## Matching a chosen formation energy among crystals of space group R3: a worked exercise

The task is to find, among 13 crystals of space group R3, a crystal with a formation energy of -1.9143 eV/atom, within 0.1000 eV/atom. The formation energy is computed for one candidate after another, using SevenNet-0+D3(BJ) in SevenNet 0.13.0.

Before starting, we collect the volume per atom of each candidate. These results come from earlier calculations and appear in the table below.

| candidate | volume per atom (Å³) |
|---|---|
| LuIn3O6 | 13.174 |
| Zn2SiSnO6 | 10.375 |
| Al2GaInO6 | 9.787 |
| KLiTa2O6 | 12.334 |
| Sc2Br3F3 | 22.930 |
| In6BSb7 | 31.730 |
| Mg2ZrSiO6 | 10.062 |
| MgCdGeSnO6 | 11.526 |
| AlGa3O6 | 9.563 |
| KLiTaNbS6 | 21.538 |
| Mg2SiGeO6 | 9.371 |
| GaIn6Sb7 | 34.108 |
| SrCa2Ga3Ge3H3 | 17.524 |

Among crystals of space group R3, a larger volume per atom mostly goes with a higher formation energy. This is known from earlier results. It helps us choose the next candidate. First we take AlGa3O6. Its formation energy is -2.2361 eV/atom. The result falls short of the target. The next candidate should have a larger volume per atom. We take MgCdGeSnO6, whose volume per atom is 11.526 Å³, and obtain -1.8807 eV/atom. The value matches the target within the tolerance. This crystal is the one sought, found after two runs.